Finding the pressure that gives GaN (zinc blende) the wanted density

At which pressure does the density of GaN (zinc blende) reach 6.01 g/cm³, within 0.01 g/cm³? We answer this with calculations using LAK in VASP 6.6.1. We can only run the calculations at the following settings: 0, 1.5, 3 and 4.5 GPa. Values in between are not available.

Our first run is at 0 GPa. It gives 5.90 g/cm³.
So far the value is too low. Here some physics helps: pressure raises the density. Following that, we try 1.5 GPa and get 5.95 g/cm³.
If we draw a straight line through the last two results, it hits the target at about 3.3 GPa. We run the nearest available setting, 3 GPa, and get 5.99 g/cm³.
Since the last step helped but fell short, the next run goes further, to 4.5 GPa. It gives 6.04 g/cm³.
No setting hits the target of 6.01 g/cm³. It falls between the results for 3 GPa and 4.5 GPa, which sit next to each other, yet both miss by more than the tolerance. The nearest result comes from 3 GPa: 5.99 g/cm³. Drawing a straight line between the two gives an estimate of about 3.6 GPa.